The task is to identify which of 11 crystals that contain sulfur has a density of 2.846 g/cm³ within 0.200 g/cm³. Candidates are calculated one after another with optB88-vdW, using CP2K. For all candidates, the mean atomic mass is available beforehand. The values are listed below.

```
candidate    structure  mean atomic mass (u)
Al2SeS          P6_3mc                 41.25
HfSnS4            P2/m                 70.91
Ge2SeS3           P3m1                 53.40
Ba3SnS4          Pm-3m                 82.37
TaSeS           P6_3mc                 97.33
WSeS               R3m                 98.29
TaVS5             Pmm2                 56.03
HfPt2TeSeS4         Cm                100.38
CdS2              Pa-3                 58.84
ZnSnSeS          P-6m2                 73.78
SiSeS             Pbcm                 46.37
```

Earlier results for crystals that contain sulfur show that those with a higher mean atomic mass mostly have a higher density. This was used to guide the choice of candidates.

The calculation for Ba3SnS4, chosen as the first candidate, gives 4.273 g/cm³. As the value exceeds the target, a candidate with a lower mean atomic mass is chosen, namely CdS2 (58.84 u), which yields 4.464 g/cm³. The rule of thumb is not followed by CdS2, whose result moved away from the target. Factors other than the mean atomic mass therefore play a role, and the search is continued. Since the value is too high, the search moves to a lower mean atomic mass. For SiSeS, with 46.37 u, 2.898 g/cm³ is obtained. This is within the tolerance of the target, 2.846 g/cm³, and this crystal is therefore identified as the one sought. The search ended after three runs.